SnBiSbTe4 (single layer): which strain along the line at right angles to a shortest lattice vector under uniaxial stress gives an electron affinity of 4.45 eV, to within 0.01 eV? Calculations with PBE in GPAW should answer this. The available settings are 0, +1, +2 and +3 %. No runs are possible between or beyond them.

The first calculation, at 0 %, comes out at 4.40 eV.

A value below the target at the end of the range leaves only one direction open. The run with +1 % comes next and gives 4.46 eV. That meets the target of 4.45 eV within tolerance. No further runs needed.